At which biaxial strain in the (0001) plane does the density of states near the Fermi level of Y (hcp) equal 1.858 states/eV per atom, within 0.004 states/eV per atom? The question is answered by r2SCAN calculations in GPAW. Calculations can be carried out only at the following settings: -2, -1, 0, +1 and +2 %.

The first run, at 0 %, gives 1.867 states/eV per atom. This value is too high, and a single run does not show which way to go. A second run is therefore made at -2 %, giving 1.934 states/eV per atom.

The change moved away from the target. A run on the opposite side, at +2 %, gives 1.837 states/eV per atom. A linear estimate from the last two runs places the target near +1.1 %. The closest available setting is +1 %, which gives 1.848 states/eV per atom. The search ended without a matching setting. The results for 0 % and +1 %, adjacent among the available settings, bracket the target of 1.858 states/eV per atom, yet both lie outside the tolerance. The nearest result, 1.867 states/eV per atom, belongs to 0 %, and a straight line between the two results reaches the target at approximately +0.5 %.